# Locating a target uniaxial stress for Hf2Ta3C5 (R-3m) by scanning the strain along [1-100] under uniaxial stress

We determine the strain along [1-100] under uniaxial stress at which the uniaxial stress of Hf2Ta3C5 (R-3m) reaches −2.87 GPa within 0.50 GPa, using RPBE calculations in SIESTA. The accessible settings are limited to -1, -0.5, +0.5 and +1 %.

Initially, at +0.5 %, the value is 2.29 GPa. Because more stretching needs more tensile stress, a result that is too high points to −1 % as the next setting. This run gives −5.10 GPa. Linear estimation from the last two points suggests about −0.55 %, so −0.5 % is run next, yielding −2.58 GPa. This value is within the tolerance, and the search stops here after three runs.